To find which of 8 sheets that contain bismuth has an ionisation energy of 5.265 eV within 0.010 eV, candidates are calculated one at a time with LDA in CP2K. The geometries come from an earlier relaxation with r2SCAN+D3(BJ). The candidates and their band gap, as found in earlier calculations, are as follows.

```
candidate	form	band gap (eV)
GeBiTe3	single layer	0.996
In2Bi2Sb2Te9	single layer	0.383
BiSb5Te9	2 layers	0.465
Bi3SbTe6	2 layers	0.574
Bi2Sb2Te5Se	2 layers	0.435
Bi2Te3	3 layers	0.515
Bi5SbTe9	single layer	0.769
AgBiP2Se6	2 layers	1.212
```

Among sheets that contain bismuth, a larger band gap has mostly gone with a higher ionisation energy in earlier results, and the search uses this as a guide.

The search starts with BiSb5Te9, whose ionisation energy comes out as 5.110 eV. That is too low, so a crystal with a larger band gap comes next: Bi5SbTe9, whose band gap is 0.769 eV. It gives 5.446 eV. A straight line through the last two results puts the target at a band gap of about 0.605 eV. Among the crystals left, Bi3SbTe6 comes nearest, at 0.574 eV, and gives 5.282 eV. A linear estimate places the target at a band gap of about 0.554 eV. The nearest candidate still available is Bi2Te3, with 0.515 eV, and its result is 5.261 eV. With this result the target is met, and the search among the crystals is complete.